Finding the share of Si replaced by Al at which NiRuSi2 (Pmn2_1) reaches a target lattice parameter b

We look for the share of Si replaced by Al at which NiRuSi2 (Pmn2_1) has a lattice parameter b of 5.5915 Å. A difference of 0.0070 Å is allowed. The runs use PBE in VASP 6.6.1. Only a fixed set of settings can be used. These are 0, 6.25, 12.5 and 25 %.

At 12.5 %, the first run gives 5.5318 Å.
This is too low. One run does not show which way to go, so we try 25 %. It gives 5.5957 Å.
This is close enough to 5.5915 Å. The search ends after two runs.